**Crystals of space group P3m1 and the search for a wanted Drude plasma energy**

We look among 11 crystals of space group P3m1 for one whose Drude plasma energy equals 4.86 eV to within 0.08 eV. Each candidate in turn receives an r2SCAN calculation in the unnamed code. The table below lists the Fermi velocity for every candidate, taken from earlier calculations.

| candidate | mean Fermi velocity (×10⁵ m/s) |
|---|---|
| CuPd2Sb | 5.4 |
| ZrMoN | 5.7 |
| NbMoSi | 6.0 |
| AlCuPt2 | 6.6 |
| VMoSiC | 2.6 |
| WSiC2 | 4.8 |
| AgRh2Ru | 3.1 |
| HfMoN | 5.8 |
| TiMoN | 5.0 |
| WMoGe | 3.0 |
| TiMoC | 2.0 |

For crystals of space group P3m1, previous results indicate that Fermi velocity and Drude plasma energy mostly rise together, so that a higher Fermi velocity points to a higher Drude plasma energy. This serves as a guide in the search. We begin with NbMoSi, which gives 6.08 eV. The value lies above the target. We therefore choose WSiC2, with a lower Fermi velocity of 4.8 ×10⁵ m/s, and obtain 3.85 eV. The last two results, joined by a straight line, point to a Fermi velocity of about 5.3 ×10⁵ m/s. Of the candidates left, CuPd2Sb (5.4 ×10⁵ m/s) comes closest, and its calculation returns 4.91 eV. The result meets the target of 4.86 eV, so this crystal is the one sought.